The question is at which strain along [010] under uniaxial stress the volume per atom of YSc4InN6 (Cm) reaches 11.34 Å³, within 0.01 Å³. I answer it with PET-OMAD-S+D3(BJ) calculations in UPET 0.3.1. I can run the calculations at -4.5, -3, -1.5 and 0 % and at no other settings.

I start at 0 % and get 11.63 Å³.

The value so far is too high. Since stretching a crystal usually gives it more volume, I move to -1.5 %, which gives 11.53 Å³.

Drawing a straight line through the last two results, I expect the target near -4.3 %. I run the nearest available setting, -4.5 %, and get 11.34 Å³.

That is within the tolerance, and the search stops here.